We ask at which strain along [001] under uniaxial stress the minimum direct gap of BaSnO3 (cubic perovskite) reaches 0.915 eV, within 0.005 eV, and answer with PBE calculations in VASP 6.6.1. The answer has to come from a fixed set of settings, because runs are possible only at -1.5, -1, -0.5 and 0 %.

The first run, at 0 %, gives 0.848 eV. Our first choice is the setting at one end of the range, and the result is too low. Only one side is left to search. We continue with -0.5 %, which gives 0.874 eV. We fit a straight line to the last two runs and read off about -1.29 %. The run at -1.5 %, nearest to that, gives 0.928 eV. The results at -1.5 % and -0.5 % enclose the target. A run at -1 %, between them, gives 0.901 eV. No available setting meets the tolerance. The target of 0.915 eV falls between -1.5 % and -1 %, of which -1.5 % comes closer with 0.928 eV. Interpolating linearly between them, we expect the target at roughly -1.26 %.